The volume per atom of Zr3HfSe8 (P-43m) is to be brought to 22.831 Å³, within 0.050 Å³. The required pressure is found by runs with PBEsol, done in VASP 6.6.1. Only the settings 0, 0.5, 1 and 2 GPa are available for runs.

First, 0 GPa is tried. It gives 23.172 Å³. The present value is too high. The side to search is set by a known relation: pressure lowers the volume per atom. Accordingly 1 GPa is used. It yields 22.921 Å³.

Moving on in the same direction, 2 GPa is tried. It gives 22.683 Å³. Between 1 GPa and 2 GPa, no further settings are available. The target of 22.831 Å³ falls between their results, but neither is within the tolerance. The closer value, 22.921 Å³, is given by 1 GPa. By a straight line between the two results, the target would be reached at about 1.38 GPa.